Looking through crystals that contain cadmium for a crystal of the right longitudinal speed of sound

The task is to pick, from 11 crystals that contain cadmium, a crystal whose longitudinal speed of sound is 4.24 km/s, within 0.03 km/s. The longitudinal speed of sound is computed with AM05 in SIESTA, one candidate after another. Here is the mean nearest-neighbour distance for each candidate, taken from earlier calculations:

| candidate | mean nearest-neighbour distance (Å) |
|---|---|
| LiLaCdSb2 (Pmmm) | 2.9998 |
| CdCuS2 (P3m1) | 2.3336 |
| MgCd2Se3 (P6_3mc) | 2.6336 |
| Cd2NF (R-3m) | 2.3798 |
| InCd2AgSe4 (I-42m) | 2.6286 |
| CdS (wurtzite) | 2.5422 |
| Zn2CdHgS4 (Cm) | 2.3927 |
| MgCdO2 (P3m1) | 2.0453 |
| Cd2SeS (P-4m2) | 2.5554 |
| CdSe (wurtzite) | 2.6612 |
| NaCd3 (Cu3Au type) | 3.1415 |

Earlier results show that, for crystals that contain cadmium, those with a larger mean nearest-neighbour distance mostly have a lower longitudinal speed of sound. The choice of candidates follows this.

For the first calculation I took MgCd2Se3. The result is 3.78 km/s.

This is too low. Going to a smaller mean nearest-neighbour distance leads to Zn2CdHgS4, at 2.3927 Å, which gives 4.21 km/s.

So this is the one, and the search ends after two runs.